This example searches 10 crystals with the half-Heusler structure for a transverse speed of sound of 2.14 km/s, within 0.02 km/s. Using the unnamed code with PBEsol, we calculate the candidates one by one. The table below lists the volume per atom of each candidate, taken from earlier calculations.

```
candidate  volume per atom (Å³)
YPdBi                      24.2
NiMoSi                     14.2
TiAlCu                     15.8
PtRhSi                     14.6
CoPtSi                     13.5
ThPtSn                     25.5
ThPdSn                     25.2
ThNiSn                     22.9
ScPtSb                     21.0
LaNiBi                     24.3
```

In earlier results for crystals with the half-Heusler structure, the volume per atom and the transverse speed of sound have mostly moved in opposite directions, so that a larger volume per atom usually means a lower transverse speed of sound. We follow this pattern when choosing the next candidate. First we calculate ScPtSb and obtain 2.48 km/s. This is too high, so a crystal with a larger volume per atom comes next: LaNiBi, with 24.3 Å³. It gives 2.14 km/s. This matches the target within the tolerance, so this crystal is the one we were looking for.